Which of 11 crystals that contain niobium has a formation energy of -1.6443 eV/atom, within 0.0500 eV/atom? The formation energy is calculated for one candidate at a time. The calculations use PET-MAD-S 1.6 in UPET.

The mean nearest-neighbour distance of every candidate is known from earlier calculations. Here they are.

```
candidate     structure  mean nearest-neighbour distance (Å)
NbNF               Cmmm                                 2.05
Ti3Nb2Al11         P4mm                                 2.76
NbMoN2             Imm2                                 2.19
Nb2W3              Fmmm                                 2.75
TaNb2VN4            R3m                                 2.13
NbW2MoSi6Ge2         Pm                                 2.61
HfNb2VN4          P-6m2                                 2.17
K6NbPSe8             R3                                 2.68
Nb5Te4             I4/m                                 2.84
TaNb5Sb6             Cm                                 2.80
Nb4CN2           I4/mmm                                 2.17
```

Earlier results for crystals that contain niobium show a trend. Those with a larger mean nearest-neighbour distance mostly have a higher formation energy. This guides the choice.

Start with K6NbPSe8. The calculation gives -1.1865 eV/atom. This lies above the target. A smaller mean nearest-neighbour distance should help. NbW2MoSi6Ge2 is taken next, with a mean nearest-neighbour distance of 2.61 Å. The result is -0.2754 eV/atom. The result for NbW2MoSi6Ge2 moved away from the target. This goes against the rule of thumb. So the mean nearest-neighbour distance is not all that counts. The search goes on. As the result exceeds the target, we turn to a crystal with a smaller mean nearest-neighbour distance, namely NbNF (2.05 Å), which yields -1.6760 eV/atom. That is close enough to -1.6443 eV/atom. So this crystal is the answer. It took three runs.